This entry determines, by calculations with r2SCAN in VASP, the biaxial strain in the (001) plane that brings the band gap of KLaSn2O6 (I-42m) to 2.426 eV within 0.020 eV. The geometries were taken from an earlier relaxation with PBEsol. Only the settings -2.25, -1.5, -0.75 and 0 % may be used for the runs.

The initial run is made at 0 % and gives 2.360 eV.

The search began at the end of the range. That first value was too low. So the remaining settings all lie on one side. Next comes -0.75 %, which gives 2.471 eV. No available setting meets the target. Settings -0.75 % and 0 % are adjacent and bracket 2.426 eV, yet both miss it by more than the tolerance. The nearer result, 2.471 eV, comes from -0.75 %, and a straight line between the two results crosses the target at roughly -0.45 %.